We search 10 crystals that contain zinc for an elastic constant C12 of 42.8 GPa, with a tolerance of 4.0 GPa. Candidates are calculated one by one using PBEsol in SIESTA. Previous calculations provide the mean nearest-neighbour distance of each candidate. The table lists them.

```
candidate	mean nearest-neighbour distance (Å)
MgZnNF (P-6m2)	2.0324
ZnCd3Te2Se2 (P3m1)	2.6433
ZnGa4CdO8 (F-43m)	2.0126
ZnCd3S4 (P-43m)	2.4252
ZnCd3Se4 (P-43m)	2.5151
ZnPbTe2 (R-3m)	2.9770
ZnPdPb2O6 (R3)	2.0808
ZnCd3Te4 (P-43m)	2.6996
Zn2CdHgSe4 (P3m1)	2.5292
ZnTe (P6_422)	2.6947
```

For crystals that contain zinc, earlier results link a larger mean nearest-neighbour distance to a lower elastic constant C12 in most cases. The choice of candidates follows this rule.

The search begins with ZnCd3Se4, which gives 52.4 GPa.

The value is too high. Zn2CdHgSe4, with a larger mean nearest-neighbour distance of 2.5292 Å, comes next and gives 49.4 GPa.

This is too high, so the next candidate has a larger mean nearest-neighbour distance: ZnTe, with 2.6947 Å. It gives 36.3 GPa.

A straight line through the last two results puts the target at a mean nearest-neighbour distance of about 2.6126 Å. Of those left, ZnCd3Te2Se2 comes nearest (2.6433 Å), and it gives 39.6 GPa.

With this result the target of 42.8 GPa is met, and the search among the crystals is complete.